We wanted to find the biaxial strain in the (0001) plane at which the band gap of Cd2TeSe (R3m) came to 0.54 eV, within 0.01 eV, and answered this with r2SCAN+D4 calculations in VASP. Runs could be carried out only at -3, -1.5, 0, +1.5 and +3 %, so the search was restricted to these settings.

Starting at 0 %, we found 0.65 eV. Too high, but one run alone did not reveal which way to move. A run at +1.5 % followed and gave 0.69 eV. According to a straight line through the two latest points, the target lay near −4.1 %. A run at −3 %, as close to this as possible, gave 0.54 eV. With the result inside the tolerance around the target of 0.54 eV, the search finished after three runs.

The table below lists every run described above, in the order in which it was carried out.

```json
[
  {"strain (%)": 0, "band gap (eV)": 0.65},
  {"strain (%)": 1.5, "band gap (eV)": 0.69},
  {"strain (%)": -3, "band gap (eV)": 0.54}
]
```